## A target density of states near the Fermi level among crystals of space group P4/mmm that contain nitrogen

Which of 14 crystals of space group P4/mmm that contain nitrogen has a density of states near the Fermi level of 0.65 states/eV per atom, within 0.02 states/eV per atom? The density of states near the Fermi level is calculated for one candidate at a time with PBE in VASP.

The mean nearest-neighbour distance of each candidate has been calculated before. The table that follows reports these results.

| candidate | mean nearest-neighbour distance (Å) |
|---|---|
| Zr3TiN4 | 2.21 |
| ZrHfCN | 2.31 |
| Cd2Cu2N | 2.26 |
| Mn6Cd2CN | 2.17 |
| AlTlNi6N2 | 2.07 |
| Zr2CN | 2.32 |
| HfNbN2 | 2.24 |
| HfMoN2 | 2.22 |
| Mg6Cd2CN | 2.38 |
| CrInCN | 2.25 |
| HfTaN2 | 2.24 |
| TiMoN2 | 2.14 |
| HfVN2 | 2.19 |
| ZrInCN | 2.31 |

Among crystals of space group P4/mmm that contain nitrogen, a larger mean nearest-neighbour distance has in earlier results mostly gone together with a lower density of states near the Fermi level. The search draws on this tendency.

The search starts with ZrInCN. The result is 0.21 states/eV per atom. The next candidate, TiMoN2, has a smaller mean nearest-neighbour distance of 2.14 Å, since the last result was too low. It gives 0.60 states/eV per atom. Too low a result points to a crystal with a smaller mean nearest-neighbour distance. The choice is AlTlNi6N2, with 2.07 Å. It yields 0.64 states/eV per atom. The result falls within the tolerance around the target. This crystal is therefore the one looked for, found after three runs.